## Searching among crystals of space group R-3m for a crystal with a prescribed maximum zone-centre phonon frequency without LO shift

The task is to identify, among 10 crystals of space group R-3m, a crystal whose maximum zone-centre phonon frequency without LO shift equals 147.73 cm⁻¹ within 20.00 cm⁻¹. Calculations are performed with PET-OMAD-S in UPET 0.3.1 for one candidate at a time.

Already available for every candidate is the mean atomic mass, listed in the following table.

```json
[
  {"candidate": "Sn2SeS", "mean atomic mass (u)": 87},
  {"candidate": "W4Mo", "mean atomic mass (u)": 166},
  {"candidate": "Hf4VC5", "mean atomic mass (u)": 82},
  {"candidate": "YZrN2", "mean atomic mass (u)": 52},
  {"candidate": "Ta2SiC", "mean atomic mass (u)": 100},
  {"candidate": "Cd2TeSe", "mean atomic mass (u)": 108},
  {"candidate": "K3Cu3P2", "mean atomic mass (u)": 46},
  {"candidate": "K3Cu3As2", "mean atomic mass (u)": 57},
  {"candidate": "K3Cu3Sb2", "mean atomic mass (u)": 69},
  {"candidate": "CdCN2", "mean atomic mass (u)": 38}
]
```

For crystals of space group R-3m, earlier results indicate that a higher mean atomic mass mostly comes with a lower maximum zone-centre phonon frequency without LO shift, so the next candidate is picked accordingly.

As the first candidate we take K3Cu3As2. Its maximum zone-centre phonon frequency without LO shift comes out at 290.62 cm⁻¹. This is too high, so the next candidate should have a higher mean atomic mass. We choose K3Cu3Sb2, whose mean atomic mass is 69 u, and obtain 250.26 cm⁻¹. From the last two results on a straight line, the target lies at about 99 u in mean atomic mass. The run on Ta2SiC (100 u) gives 681.31 cm⁻¹. The result for Ta2SiC moved away from the target, contrary to the rule of thumb, so the mean atomic mass is evidently not the only factor. The search continues nonetheless. Because the last result is too high, we move to Cd2TeSe, whose mean atomic mass of 108 u is higher. The calculation yields 135.16 cm⁻¹. Since the value falls inside the tolerance, the search ends here with this crystal as the one sought.